### Matching a wanted maximum zone-centre phonon frequency without LO shift within a set of crystals of space group Cmmm

Among 11 crystals of space group Cmmm, one with a maximum zone-centre phonon frequency without LO shift of 746.2 cm⁻¹, within 20.0 cm⁻¹, is sought. Calculations with PET-OMAD-S in UPET are run one candidate at a time.

All candidates have a known mean atomic mass. The table gives these values.

<table>
<tr><th>candidate</th><th>mean atomic mass (u)</th></tr>
<tr><td>TiMo3</td><td>83.93</td></tr>
<tr><td>TlSbI4</td><td>138.96</td></tr>
<tr><td>TlBiI4</td><td>153.49</td></tr>
<tr><td>ReWO6</td><td>58.26</td></tr>
<tr><td>TlAsI4</td><td>131.15</td></tr>
<tr><td>Y2ScAlN4</td><td>38.22</td></tr>
<tr><td>TaNbMo2</td><td>116.44</td></tr>
<tr><td>NbSbSe4</td><td>88.43</td></tr>
<tr><td>K6ICl5</td><td>44.89</td></tr>
<tr><td>NbBiO4</td><td>60.98</td></tr>
<tr><td>RuWO4</td><td>58.15</td></tr>
</table>

Earlier results for crystals of space group Cmmm show a trend. Those with a higher mean atomic mass mostly have a lower maximum zone-centre phonon frequency without LO shift. We use this to guide the choice. We start with TlAsI4, which gives 171.1 cm⁻¹. The result is below the target. The next choice is RuWO4, with a lower mean atomic mass of 58.15 u. It gives 755.2 cm⁻¹. With 755.2 cm⁻¹, RuWO4 meets the target. In total, two runs were made.